Which of 11 crystals of space group P-62m that contain sulfur has a density of 7.604 g/cm³, within 0.300 g/cm³? We calculated the density with PET-OMAD-S in UPET 0.3.1, one candidate at a time.

The table lists the mean atomic mass of each candidate, which was already known.

\begin{tabular}{lr}
\hline
candidate & mean atomic mass (u) \\
\hline
Re3Bi2S3 & 134.10 \\
Re3As2S3 & 100.58 \\
Nb3Au2TeS6 & 82.72 \\
Hf3P2S3 & 86.70 \\
Hf3Sb2S3 & 109.40 \\
KS & 35.58 \\
Lu3CuTe2S3 & 104.43 \\
Sc3CuTe2S3 & 61.09 \\
In3CuTe2S3 & 84.38 \\
Re3Sb2S3 & 112.29 \\
Re3P2S3 & 89.59 \\
\hline
\end{tabular}

Among crystals of space group P-62m that contain sulfur, a higher mean atomic mass mostly goes with a higher density, according to earlier results. This trend guided the search.

We began with Sc3CuTe2S3, which gives 3.180 g/cm³. The value is too low. The next candidate, Re3As2S3, has a higher mean atomic mass of 100.58 u and gives 10.606 g/cm³. A straight line through the last two results puts the target at a mean atomic mass of about 84.62 u. Of the remaining candidates, In3CuTe2S3 comes nearest (84.38 u). It gives 4.261 g/cm³. A straight line through the last two results points to a mean atomic mass near 92.92 u. The nearest candidate left is Re3P2S3 (89.59 u), and it gives 10.219 g/cm³. To lower the result, we chose Hf3P2S3, whose mean atomic mass is lower (86.70 u). This gives 7.685 g/cm³. This crystal meets the target of 7.604 g/cm³, and the search ends.